The task is to find, among 15 crystals that contain lead, one with a minimum direct gap of 1.699 eV within 0.100 eV. Candidates are calculated one after another using RPBE in VASP. Each crystal structure was first relaxed with PBE, and the calculations were then performed on the relaxed structures.

The following table gives the known mean atomic mass for each candidate.

```
candidate    structure  mean atomic mass (u)
PbSe         rock salt                143.09
ZrTiPb2O6         Pmm2                 64.95
ScPb2AsO6         Imm2                 63.03
ScPb2SbO6         Imm2                 67.71
Ge3PbTe2SeS         Pm                 98.92
SiPb2O4         I4/mmm                 72.35
Pb2TeSe           R-3m                155.24
Si4PbC5            R3m                 37.96
BaZr2PbO6         Pmm2                 62.30
Pb5SeS4           C2/m                124.32
SrTi2PbO6       P4/mmm                 48.65
PbTe         rock salt                167.40
NbPb2SbO6         Amm2                 72.51
PbAs2O6          P-31m                 50.34
CaZr2PbO6       P4/mmm                 52.57
```

For crystals that contain lead, previous calculations suggest that as the mean atomic mass rises, the minimum direct gap tends to fall. We choose the next candidate on that basis. For Pb5SeS4, the first candidate, the calculated minimum direct gap is 0.572 eV. Since the value is too low, we try NbPb2SbO6, whose mean atomic mass is lower at 72.51 u. The result is 1.710 eV. That matches the target of 1.699 eV within the tolerance, and the search is complete after two runs.